For ZnO (wurtzite) I wanted the biaxial strain in the (0001) plane at which the volume per atom reaches 11.787 Å³, within 0.020 Å³. I searched for it with r2SCAN calculations in VASP. The available settings are -1, 0, +1 and +2 %. No runs are possible between or beyond these values.

At 0 %, the first run gave 11.889 Å³. The current value is too high. Stretching a crystal usually gives it more volume, so I chose -1 % as the next setting. It gave 11.774 Å³. Since this lies within the tolerance, no further runs were needed. The search took two runs in total.